Crystals that contain magnesium: selection by transverse speed of sound

The search covers 11 crystals that contain magnesium and seeks a transverse speed of sound of 1.71 km/s, within 0.06 km/s. Each step is one CHGNet 0.3.0 calculation in the chgnet package.

For all candidates, the mean atomic mass is already available:

<table>
<tr><th>candidate</th><th>mean atomic mass (u)</th></tr>
<tr><td>MgSc (CsCl type)</td><td>35</td></tr>
<tr><td>Mg2Si (antifluorite)</td><td>26</td></tr>
<tr><td>Mg2Pd (antifluorite)</td><td>52</td></tr>
<tr><td>MgSnO3 (cubic perovskite)</td><td>38</td></tr>
<tr><td>MgMnSO (Cm)</td><td>32</td></tr>
<tr><td>MgCdCu4O6 (Cm)</td><td>41</td></tr>
<tr><td>Mg2Cd3S5 (I-4m2)</td><td>55</td></tr>
<tr><td>MgCd2HgO4 (R3m)</td><td>64</td></tr>
<tr><td>MgS (wurtzite)</td><td>28</td></tr>
<tr><td>NaLiMg2V2O8 (Amm2)</td><td>22</td></tr>
<tr><td>Mg3Cd (Cu3Au type)</td><td>46</td></tr>
</table>

The choice uses a trend from earlier results for crystals that contain magnesium: where the mean atomic mass is higher, the transverse speed of sound is mostly lower.

1. For NaLiMg2V2O8, the first candidate, the transverse speed of sound is 2.84 km/s.
2. The value exceeds the target, so the choice moves to a higher mean atomic mass. MgCdCu4O6 (41 u) gives 1.23 km/s.
3. A linear estimate puts the target at a mean atomic mass of about 35 u. MgSc, at 35 u, is the nearest remaining candidate and gives 1.69 km/s.

With this result the target 1.71 km/s is met, and this crystal is the answer.